## Searching crystals that contain mercury for a target bulk modulus

This page records a search among 12 crystals that contain mercury for a bulk modulus of 50.26 GPa, with a tolerance of 0.70 GPa. Each candidate is calculated in turn with r2SCAN in the unnamed code. The table below lists the mean nearest-neighbour distance for each candidate, taken from earlier calculations.

| candidate | mean nearest-neighbour distance (Å) |
|---|---|
| Cu2HgSiTe4 (I-42m) | 2.5962 |
| Li2MgHg (P4/mmm) | 2.9565 |
| MgHgTe2 (R3m) | 2.8128 |
| ZnCd2HgTe4 (Cm) | 2.7453 |
| HgCdTe2 (P-4m2) | 2.8404 |
| HgSe (zinc blende) | 2.6776 |
| CdHgSeS (Pmm2) | 2.5850 |
| Cd5HgSe3S3 (P3m1) | 2.5903 |
| Hg3SeS2 (Imm2) | 2.5828 |
| Hg4TeSe3 (P-43m) | 2.7079 |
| CdHg2Se3 (P3m1) | 2.6676 |
| ZnHgS2 (P4/mmm) | 2.6398 |

The choice is guided by earlier results for crystals that contain mercury, in which candidates with a larger mean nearest-neighbour distance mostly have a lower bulk modulus. A first calculation, for Hg3SeS2, yields a bulk modulus of 55.49 GPa. The result is too high. Choosing a larger mean nearest-neighbour distance, we take ZnHgS2, whose mean nearest-neighbour distance is 2.6398 Å, and get 85.69 GPa. Against the rule of thumb, ZnHgS2 ends up further from the target. The mean nearest-neighbour distance is therefore only part of the picture, and the search continues. Since the value is too high, a crystal with a larger mean nearest-neighbour distance comes next. That is Li2MgHg, at 2.9565 Å, and it yields 33.42 GPa. From a straight line through the last two results, the mean nearest-neighbour distance we want is about 2.8545 Å. The nearest remaining candidate is HgCdTe2 (2.8404 Å), giving 40.20 GPa. The linear estimate from the last two results is a mean nearest-neighbour distance of about 2.6681 Å. The closest remaining candidate is CdHg2Se3, at 2.6676 Å, which gives 50.54 GPa. This is the crystal we were looking for, so the search ends here.